## Dependence of the volume per atom of IrMo3 (Pm-3n) on biaxial strain in the (110) plane

Target: a volume per atom of 14.88 Å³ ± 0.02 Å³ for IrMo3 (Pm-3n). Parameter varied: biaxial strain in the (110) plane. Method: PBEsol, VASP. The available settings are limited to -1.5, -0.75, 0, +0.75 and +1.5 %, and each run uses one of these.

An initial run at 0 % returns 15.09 Å³.

The current result is too high. It is known that stretching a crystal usually gives it more volume, so the search moves to −1.5 %, where the value is 14.88 Å³.

That lies within the tolerance, and no further runs are needed.